# Finding the pressure that gives GaP (zinc blende) the elastic constant C12 we want

Our task is to find the pressure at which GaP (zinc blende) has an elastic constant C12 of 69.07 GPa, within 2.00 GPa. We shall do this by running PBEsol calculations in VASP. We are limited to a fixed set of settings here, namely 0, 2, 4 and 8 GPa, so no other values can be chosen.

The first run, at 8 GPa, gives 94.05 GPa.
Our first run sat at one end of the range of settings, and the value it gave was too high. The only way forward is towards the other end, so we try 4 GPa next and obtain 77.50 GPa.
A linear estimate from the last two runs points to about 2.0 GPa. The nearest setting we can use is 2 GPa, and it gives 69.18 GPa.
This is within the tolerance, so the search ends here.